For Zn4Te2SeS (Amm2), the share of Zn replaced by Cu is varied until the lattice parameter a reaches 4.11 Å within 0.01 Å. Each run is a PBE calculation in GPAW. Results are available for 0, 6.25, 12.5 and 25 %, and nowhere in between.

At 6.25 %, the starting run gives 4.16 Å. At this point the value is too high. To find out which way to go, a run at 12.5 % is added, and it gives 4.14 Å. By a linear estimate from the last two runs, the target lies at about 21.9 %. Running at 25 %, the nearest available setting, gives 4.11 Å. Since this lies within the tolerance of the target, no further runs are needed.